Target maximum zone-centre phonon frequency without LO shift in crystals with the cubic perovskite structure: candidate search

Search among 9 crystals with the cubic perovskite structure for a maximum zone-centre phonon frequency without LO shift of 596.8 cm⁻¹, within 20.0 cm⁻¹. Method: PBEsol in VASP, one candidate per run. The table below lists the mean nearest-neighbour distance of every candidate, taken from earlier calculations.

```
candidate  mean nearest-neighbour distance (Å)
InFeO3                                  2.0244
YBO3                                    1.8650
KMgCl3                                  2.6742
BaRuO3                                  2.1581
CsCdCl3                                 2.8200
TiSnO3                                  2.1124
SrHfSe3                                 2.7857
CaTaO3                                  2.1587
LaTiO3                                  2.1153
```

Guide for the choice: in earlier results on crystals with the cubic perovskite structure, those with a larger mean nearest-neighbour distance mostly had a lower maximum zone-centre phonon frequency without LO shift.

Starting with TiSnO3, the calculation gives 498.6 cm⁻¹. Below target. YBO3, whose mean nearest-neighbour distance is smaller at 1.8650 Å, gives 606.8 cm⁻¹. This crystal satisfies the search for 596.8 cm⁻¹. Total: two runs.